The task is to find the biaxial strain in the (100) plane that brings the in-plane stress of HfSnTe2Se2 (Pm) to -2.32 GPa, within 0.20 GPa. Each run is a rev-vdW-DF2 calculation in VASP. Runs are available only at -2.4, -1.2, +1.2 and +2.4 %.

First run: at +2.4 %, the result is 1.50 GPa.

At this point the value is too high. A known fact helps here: more stretching needs more tensile stress. It points the search toward +1.2 %. The value for +1.2 % is 0.88 GPa.

The last step helped but fell short. Going on to -1.2 % gives -0.98 GPa.

By a linear estimate, the target lies at about -2.9 %. The nearest setting available is -2.4 %, which yields -2.18 GPa.

This meets the target within the tolerance. The search took four runs.

Below, each run appears once, in the order in which it was made.

```
strain (%)  in-plane stress (GPa)
2.4                          1.50
1.2                          0.88
-1.2                        -0.98
-2.4                        -2.18
```